Using LDA in CP2K 2026.2, we calculate the band gap of one candidate after another from 14 films that contain nitrogen until one comes within 0.09 eV of 0.97 eV. Previous calculations provide the mean nearest-neighbour distance of each candidate, and the table below gathers them together.

| candidate | crystal structure | film | mean nearest-neighbour distance (Å) |
|---|---|---|---|
| ScInN2(001) | I4_1/amd | 4.5 Å | 2.17 |
| Al2PN(11-20) | P3m1 | 6.9 Å | 1.95 |
| Si15Sb2N18(0001) | – | 7 Å, Sb at the surface | 1.79 |
| AlGaInN3(100) | P2_1 | 9.8 Å | 1.89 |
| VN(11-20) | WC type | 9.5 Å | 1.97 |
| Ti4CN3(010) | C2/m | 6.0 Å | 1.98 |
| TiN(110) | rock salt | 7.5 Å | 2.00 |
| Ge3N4(0001) | P6_3/m | 7.7 Å | 1.77 |
| GaN(110) | zinc blende | 6.4 Å | 1.88 |
| Al2GaN3(010) | – | 14 Å, Al at the surface | 1.86 |
| AlGaPN(11-20) | R3m | 7.1 Å | 1.96 |
| CdSiN2(010) | Pna2_1 | 13.3 Å | 1.83 |
| Sc2InN3(010) | Immm | 9.1 Å | 2.19 |
| RbC2N3(100) | – | 9 Å, N at the surface | 1.48 |

Since earlier results for films that contain nitrogen show the band gap mostly to be smaller when the mean nearest-neighbour distance is larger, the candidates are chosen with this in mind. For the first candidate, GaN(110), the band gap comes out at 1.64 eV. That is too high, so the next candidate is a crystal with a larger mean nearest-neighbour distance: Ti4CN3(010), whose mean nearest-neighbour distance is 1.98 Å. It gives 0.00 eV. The result is below the target. We therefore move to a smaller mean nearest-neighbour distance and take AlGaInN3(100) (1.89 Å), which gives 1.40 eV. The last two results, taken on a straight line, point to a mean nearest-neighbour distance of about 1.92 Å. We therefore take Al2PN(11-20), whose mean nearest-neighbour distance of 1.95 Å is nearest, and obtain 1.57 eV. Here the rule of thumb fails, as Al2PN(11-20) is further from the target. Since mean nearest-neighbour distance is not all that counts, we proceed with the search. As the result lies above the target, the next choice is VN(11-20), with a larger mean nearest-neighbour distance of 1.97 Å. It gives 0.00 eV. Since the value falls short of the target, the next candidate should have a smaller mean nearest-neighbour distance. This is AlGaPN(11-20), at 1.96 Å, which yields 0.99 eV. This crystal meets the requirement, and the search is complete.